## Adjusting share of Ge replaced by Si to reach a set volume per atom in Ge3C2 (Imm2)

The aim was to find the share of Ge replaced by Si at which the volume per atom of Ge3C2 (Imm2) reached 11.74 Å³, within 0.04 Å³. Calculations with LDA in SIESTA were used to answer this. The set of settings at which runs could be made was restricted to 0, 16.7, 66.7, 83.3 and 100 %.

A first calculation was made at 100 %. The result was 11.65 Å³. A value that was too low came from the first run, which had used the setting at the end of the range. The search therefore continued with 66.7 % on the only side left, and this run gave 12.14 Å³. Since the target fell between the values at 66.7 % and 100 %, 83.3 % was chosen next. It gave 11.74 Å³. The result lay close enough to the target of 11.74 Å³, so the search stopped here.